Calculations with PBE in VASP 6.6.1 were used to determine at which biaxial strain in the (010) plane the volume per atom of ZrVW (Imma) comes to 17.80 Å³, within 0.02 Å³. Runs are available at -1.2, 0, +1.2 and +2.4 % and at no other settings, which means the setting in question can only be one of these.

The initial run is made at +2.4 % and gives 17.94 Å³.

It is known that stretching a crystal usually gives it more volume. With the current value too high, this pointed the search toward 0 %, and the run there gave 17.62 Å³.

A linear estimate from the last two results places the target near +1.3 %. The closest setting available is +1.2 %, where the value is 17.79 Å³.

Since the value is within the tolerance, the search ends at this run, having used three runs in total.